For Na3ClO (Pm-3m), the biaxial strain in the (001) plane is sought at which the band gap equals 2.304 eV to within 0.010 eV. The calculations use PBE in Elk. The structures used were those relaxed previously with LDA, a separate method. The available settings are limited to -2, -1, 0, +1 and +2 %, and no runs can be made at other values.

At 0 %, the first calculation yields 2.370 eV. Since the result lies above the target and the direction is not yet known, a second run is made at -2 %, giving 2.448 eV.

The last two runs, joined by a straight line, point to about +1.7 %. At +2 %, the nearest setting available, the result is 2.232 eV. Drawing a straight line through the last two results places the target at about +0.7 %. The run is made at +1 %, the nearest setting, and gives 2.302 eV. The target is 2.304 eV, and this result falls within the tolerance. The search ends after four runs.

For reference, the runs are collected in the following table in the order carried out.

| strain (%) | band gap (eV) |
|---|---|
| 0 | 2.370 |
| -2 | 2.448 |
| 2 | 2.232 |
| 1 | 2.302 |